We have 10 films that contain oxygen. We want one with an ionisation energy of 6.031 eV, give or take 0.100 eV. Each candidate is calculated in turn with r2SCAN+rVV10 in the unnamed plane-wave code.

For each candidate, earlier calculations provide the mean nearest-neighbour distance. These values are collected below.

```
candidate	crystal structure	film	mean nearest-neighbour distance (Å)
SrNiO3(10-10)	P6_3mc	4.6 Å	1.9879
YVO4(101)	I4_1/a	13.7 Å	1.8036
Ca2SnO4(100)	Pbam	8.6 Å	2.1204
Ca4As2O(100)	I4/mmm	11.2 Å	2.5464
Nb2O5(010)	Pmmn	6.4 Å	1.8649
LaZnPO(100)	P4/nmm	10.0 Å	2.3437
LuVO4(110)	I4_1/amd	5.0 Å	1.7860
Sr2Ca2BiSbO(100)	I4mm	9.5 Å	2.7228
ScInO3(0001)	R-3	18.9 Å	2.0632
ZrSiO4(101)	I4_1/a	12.9 Å	1.7160
```

Earlier results for films that contain oxygen show a trend. Those with a larger mean nearest-neighbour distance mostly have a lower ionisation energy. We use this to guide the choice.

First candidate: Ca2SnO4(100), with an ionisation energy of 5.824 eV. The result is too low. SrNiO3(10-10) has a smaller mean nearest-neighbour distance, namely 1.9879 Å. It comes out at 4.180 eV. This goes against the rule of thumb: SrNiO3(10-10) lies further from the target. The mean nearest-neighbour distance alone does not decide the outcome. We go on. We are below the target. We pick a crystal with a smaller mean nearest-neighbour distance. That is ZrSiO4(101), with 1.7160 Å, and it gives 6.095 eV. The target was 6.031 eV. This crystal meets it, so the search stops here.